Target density of SiO2 (Cc): search over pressure

Which pressure gives SiO2 (Cc) a density of 2.679 g/cm³, within 0.030 g/cm³? This is determined with PET-OMAD-S in UPET. The available settings are limited to 0, 3, 6 and 9 GPa.

The first run, at 0 GPa, gives 2.154 g/cm³. So far the result is too low, and because pressure raises the density, the search moves to 6 GPa: 2.663 g/cm³. This is within the tolerance. The search is complete after two runs.